**Biaxial strain in the (001) plane required for a target density in Ga3In2Sb5 (I-4m2)**

A target density of 5.406 g/cm³, with a tolerance of 0.006 g/cm³, is set for Ga3In2Sb5 (I-4m2). The required biaxial strain in the (001) plane is located by calculations with vdW-DF-cx in SIESTA 5.4.2. Calculations can be carried out at 0, +0.8, +1.6 and +2.4 % and at no other settings.

The search is started at +2.4 %, where 5.322 g/cm³ is obtained.

Because stretching a crystal usually lowers its density, and the value so far is too low, the search was moved to +0.8 %. A value of 5.403 g/cm³ was found.

The result is close enough to 5.406 g/cm³, so the search is ended. In total, two runs were made.